Among 9 crystals of three elements, which has a volume per atom of 23.23 Å³, within 0.40 Å³? To find out, we calculated the volume per atom of one candidate at a time with MACE-MPA-0 in MACE. The mean atomic mass of every candidate is known in advance and is listed below.

| candidate | mean atomic mass (u) |
|---|---|
| NbRuN2 (I4_1/amd) | 55.50 |
| Fe5Ni2Pt3 (P4/mmm) | 98.19 |
| Fe3NiPt (P4mm) | 84.26 |
| VFeB8 (P2/m) | 19.33 |
| Ga2CO (R-3m) | 41.86 |
| MnInF4 (P-43m) | 40.96 |
| Co8CN (Fm-3m) | 49.75 |
| NaAu4Bi2 (R-3m) | 175.55 |
| Co2AgIr (Pmm2) | 104.49 |

For crystals of three elements, earlier results indicate that the volume per atom is mostly larger where the mean atomic mass is higher. The choice of candidates follows this trend.

The first candidate is NbRuN2, whose volume per atom comes out as 10.18 Å³. Too low a value calls for a higher mean atomic mass. The next candidate is Co2AgIr, at 104.49 u, and it gives 13.89 Å³. Since the result is too low, we moved to a higher mean atomic mass and calculated NaAu4Bi2 (175.55 u), obtaining 23.10 Å³. With this result, the crystal is identified after three runs.